### Tuning the maximum zone-centre phonon frequency without LO shift of ScGaN2 (P3m1) by pressure

Calculations with PBEsol in VASP are used to find the pressure at which ScGaN2 (P3m1) attains a maximum zone-centre phonon frequency without LO shift of 638.53 cm⁻¹, to within 1.00 cm⁻¹. Runs can be carried out at 0, 1.5, 3 and 6 GPa, and at no other setting.

Starting at 0 GPa, the calculation returns 617.17 cm⁻¹. The value from the first run, made at the end of the available range, is too low. The search accordingly moves to the settings that remain on one side, beginning with 3 GPa, which gives 628.49 cm⁻¹. The last two runs, joined by a straight line, point to roughly 5.7 GPa. At 6 GPa, the closest setting that can be used, the result is 638.47 cm⁻¹. This value lies within the tolerance of the target, so the search stops here.